The question addressed here is which share of Hg replaced by Mg gives CdHg3SeS3 (Amm2) a band gap of 2.164 eV, with a tolerance of 0.100 eV. The answer is obtained from HSE06 calculations in VASP. All calculations were performed on structures that had been relaxed beforehand with r2SCAN. Calculations are available only at the following settings: 0, 33.3, 66.7 and 100 %.

The first run, at 0 %, gives 0.574 eV. At the extreme setting used first, the computed value is too low. The remaining settings lie on a single side, and 33.3 % is taken next. It gives 1.234 eV. On a linear estimate from the last two runs, the target lies near 80 %. The closest setting available is 66.7 %, and the result there is 2.132 eV. This is sufficiently close to 2.164 eV, and the search concludes at this point.